Question: which of 14 crystals that contain yttrium has a maximum zone-centre phonon frequency without LO shift of 933.53 cm⁻¹, within 20.00 cm⁻¹? The maximum zone-centre phonon frequency without LO shift is calculated with PBEsol in VASP, one candidate at a time.

We start from known values. Earlier calculations give the following mean nearest-neighbour distance for the candidates:

```
candidate  structure  mean nearest-neighbour distance (Å)
Y2InN3          Immm                                 2.38
YTi2S4I       P4/mmm                                 2.45
Y3Zn2Pd       P4/mmm                                 3.01
Y2Sc3N5         R-3m                                 2.30
YPbBi2        P4/mmm                                 3.36
YAlSe3          R-3c                                 2.57
YNbO4         I4_1/a                                 1.95
YGaN2           R-3m                                 2.25
Y3Mg2Al        P-3m1                                 3.17
YTaO4       I4_1/amd                                 1.92
YSi2          P6/mmm                                 2.58
Y4As2Te3       P-6m2                                 2.97
Y3CdN          Pm-3m                                 2.58
YCo2Si2       I4/mmm                                 2.39
```

Among crystals that contain yttrium, earlier results link the two properties. When the mean nearest-neighbour distance is larger, the maximum zone-centre phonon frequency without LO shift is mostly lower. The choice follows this.

First candidate: Y2InN3, giving 510.40 cm⁻¹.

Since the result is too low, the next candidate has a smaller mean nearest-neighbour distance. This is YTaO4, with 1.92 Å. Its result: 919.73 cm⁻¹.

This is the crystal that was sought.